**Tuning the effective hole mass of H4C9N2O (C2/m) by pressure**

The aim was to find the pressure at which the effective hole mass of H4C9N2O (C2/m) came to 1.702 mₑ, within 0.010 mₑ. The runs used rVV10 in the unnamed plane-wave code. Only a fixed set of settings was available for the simulations: 0, 1, 2 and 4 GPa.

The search began at 4 GPa, which gave 1.603 mₑ.

Since the first run, at one end of the settings, had landed too low, the remaining candidates all lay on one side of it. The calculation at 2 GPa followed and returned 1.696 mₑ. That was close enough to 1.702 mₑ, and the search ended after two runs.